Our task is to find, among 9 crystals of space group Pm, a crystal with a band gap of 1.295 eV, within 0.060 eV. Each candidate is calculated in turn with HSEsol, using VASP. All crystal structures had first been relaxed with r2SCAN, and the calculations were then carried out on those structures.

We already know the mean atomic mass of all the candidates, and it is given in the following table.

```
candidate   mean atomic mass (u)
ZnGa2SnN4                  47.45
Sc2ZnSnN4                  41.25
ZnAl2SnN4                  36.76
ZnIn2SnN4                  58.72
Cd4SeS3                    78.10
Si11Ge5                    42.01
CuAg3P4Se4                 68.91
Al6Sb2AsP3                 47.77
Al2SbP                     51.67
```

Since earlier results for crystals of space group Pm mostly pair a higher mean atomic mass with a smaller band gap, we can use the mean atomic mass to steer the search among these candidates.

Our first choice is ZnGa2SnN4, for which we obtain 1.436 eV. This is too high, so a crystal with a higher mean atomic mass is chosen next: Al2SbP, with a mean atomic mass of 51.67 u. It gives 1.254 eV. The result lies close enough to the target of 1.295 eV, and this crystal is therefore the one sought.